**Which of the crystals of space group C2/m meets a target effective electron mass?**

This study searches 8 crystals of space group C2/m for an effective electron mass of 0.22 mₑ within 0.05 mₑ. Each candidate is evaluated in turn with AM05 as implemented in VASP 6.6.1. The calculations employ structures relaxed in advance with r2SCAN. The candidates are listed below together with their band gap, as obtained in earlier calculations.

```
candidate,band gap (eV)
InCu7O4,0.38
TlCu7O4,0.62
Pb2TeO5,1.59
LuYO3,4.10
ZrSi2GeO8,2.95
LiCu7O4,0.87
GaInCu2O4,0.56
NaCu7O4,0.84
```

Among crystals of space group C2/m, previous calculations show that a larger band gap generally accompanies a larger effective electron mass. The selection is informed by this correlation.

The first candidate, LiCu7O4, gives an effective electron mass of 2.17 mₑ. As this exceeds the target, a crystal with a smaller band gap is chosen next: InCu7O4, with 0.38 eV, which gives 0.19 mₑ. Agreement with 0.22 mₑ is achieved within the tolerance, identifying this crystal as the one sought.